At what strain along [1-100] under uniaxial stress does the volume per atom of NbSbTe4 (P-6m2) come to 27.69 Å³, within 0.02 Å³? Calculations with PBE+D3(BJ) in VASP 6.6.1 will settle this. We should keep in mind that runs can only be made at the following settings: -1.2, 0, +1.2 and +2.4 %.

Starting at 0 %, we find 27.62 Å³. The value so far is too low. Since stretching a crystal usually gives it more volume, the next setting should lie on the side this indicates, and so we take +1.2 %, which gives 27.70 Å³. That lies within the tolerance of the target, so the search ends here.